We want the pressure at which Al (fcc) has a density of 2.986 g/cm³. A deviation of up to 0.008 g/cm³ is acceptable. The calculations use r2SCAN+D4 in VASP. The calculations are limited to the settings 0, 1.5, 3, 4.5 and 6 GPa.

The first run is at 0 GPa. It gives 2.858 g/cm³. We have a value that is too low. It is known that pressure raises the density. That points the search toward 3 GPa. With 3 GPa we obtain 2.942 g/cm³.

A straight line through the last two runs reaches the target at about 4.6 GPa. The nearest available setting is 4.5 GPa. It gives 2.981 g/cm³. The tolerance is met. The search took three runs.

The next table summarizes the runs described so far. They are listed in the order in which they were carried out.

| pressure (GPa) | density (g/cm³) |
|---|---|
| 0 | 2.858 |
| 3 | 2.942 |
| 4.5 | 2.981 |